The effective hole mass of crystals of space group P-43m and the selection of a candidate

The search covered 11 crystals of space group P-43m, and the aim was an effective hole mass of 1.229 mₑ, within 0.040 mₑ. The effective hole mass was obtained for each candidate in turn with PBE in VASP 6.6.1.

The table below lists the minimum direct gap of the candidates, taken from earlier calculations.

\begin{tabular}{lr}
\hline
candidate & minimum direct gap (eV) \\
\hline
NbAu3Se4 & 0.96 \\
Ga3AlAs4 & 0.53 \\
Na3YMgSe4 & 2.29 \\
Ga4AsP3 & 1.16 \\
Na3SrYSe4 & 2.56 \\
Ge3C5 & 1.67 \\
NbAg3Se4 & 1.72 \\
CaMg7Si4 & 0.36 \\
NbCu3Se4 & 1.81 \\
Y3ZnTlP4 & 1.83 \\
Mg4SnN4 & 0.68 \\
\hline
\end{tabular}

For crystals of space group P-43m, earlier work had found that the effective hole mass tended to be larger when the minimum direct gap was larger. This served as a guide in choosing candidates.

1. A first calculation, for NbAg3Se4, gave an effective hole mass of 0.667 mₑ.
2. Since the result was too low, the search moved to Na3SrYSe4, a crystal with a larger minimum direct gap of 2.56 eV. Its value was 1.241 mₑ.

The crystal examined last was accordingly the one being looked for.